Among 9 films with (001) faces, a crystal with an electron affinity of 5.90 eV, within 0.10 eV, is sought. Each candidate is calculated in turn with HSE06@PBE using GPAW. The crystal structures had been relaxed beforehand with PBE.

For each candidate, the band gap from previous calculations is given in the table below.

```
candidate      crystal structure                     film  band gap (eV)
SnO2(001)                 rutile                    8.1 Å           1.92
Ga2Ge2O7(001)               C2/c                    4.6 Å           4.47
K3Ag2F5(001)                   –  14 Å, Ag at the surface           3.60
AlPO4(001)                  P2_1                    9.0 Å           5.58
Li2SO4(001)               P2_1/c                    8.0 Å           7.41
KNa2I3(001)                    –  11 Å, Na at the surface           4.24
CaZnF4(001)               I4_1/a                   11.2 Å           7.30
MgC2(001)                 I4/mmm                    8.4 Å           3.98
Ga2O3(001)                  C2/m                   11.4 Å           2.62
```

As a guide, earlier data on films with (001) faces show that the electron affinity is mostly smaller for those whose band gap is larger.

For Ga2O3(001), the first candidate, the electron affinity comes out as 5.56 eV. Since the value falls short of the target, a crystal with a smaller band gap is chosen next. This is SnO2(001), at 1.92 eV, which gives 5.94 eV. This crystal therefore meets the criterion, and the search stops after two runs.